# Selecting one of the crystals with the zinc-blende structure by its density

This memo covers a search through 10 crystals with the zinc-blende structure for a density of 7.4 g/cm³, with a tolerance of 0.2 g/cm³. I run r2SCAN calculations in VASP 6.6.1 on one candidate at a time. The mean atomic mass is already known for every candidate and is listed below.

| candidate | mean atomic mass (u) |
|---|---|
| RbF | 52.23 |
| BSb | 66.28 |
| MgTe | 75.95 |
| AlN | 20.49 |
| GaBi | 139.35 |
| TiSb | 84.81 |
| InP | 72.90 |
| TlAs | 139.65 |
| FeN | 34.93 |
| LaO | 77.45 |

My choice follows a trend from earlier results for crystals with the zinc-blende structure: a higher mean atomic mass mostly means a higher density. First run: TiSb, giving 4.6 g/cm³. The value lies below the target, which points to a higher mean atomic mass. The next candidate is TlAs, with 139.65 u, and it yields 7.5 g/cm³. TlAs meets the target with 7.5 g/cm³, after two runs.